The aim here is to find the share of Si replaced by Sn that gives SiO2 (rutile) a density of 5.1 g/cm³, within 0.1 g/cm³. All runs use PBEsol, in GPAW. The calculations cover only the settings 0, 25, 50, 75 and 100 %.

A first run is made at 0 %. The result is 4.2 g/cm³. The opening run used the extreme setting at one end. Its result was too low. So the search moves inward to 50 %. This gives 5.8 g/cm³. A linear estimate from the last two runs puts the target near 28 %. The closest available setting is 25 %, which gives 5.1 g/cm³. The result is close enough to the target. The search took three runs.